**The biaxial strain in the (0001) plane at which Si3N4 (P6_3/m) reaches a target maximum zone-centre phonon frequency without LO shift**

Runs with PBEsol in the unnamed plane-wave code are used to determine the biaxial strain in the (0001) plane at which Si3N4 (P6_3/m) has a maximum zone-centre phonon frequency without LO shift of 1077 cm⁻¹, within 2 cm⁻¹. The settings open to calculation are limited to -2.4, -1.6, -0.8 and 0 %.

The initial calculation, at 0 %, returns 1040 cm⁻¹.

A value below the target from the first run, taken at an end of the range, leaves only one direction open. Next in that direction is -0.8 %, with a result of 1053 cm⁻¹.

A straight line through the last two runs reaches the target at about -2.28 %. The nearest available setting is -2.4 %, which gives 1076 cm⁻¹.

The run at -2.4 % gives 1076 cm⁻¹, which meets the target of 1077 cm⁻¹. This took three runs in all.

All runs described above are listed below in the order in which they were carried out.

| strain (%) | max. phonon at Γ, no LO shift (cm⁻¹) |
|---|---|
| 0 | 1040 |
| -0.8 | 1053 |
| -2.4 | 1076 |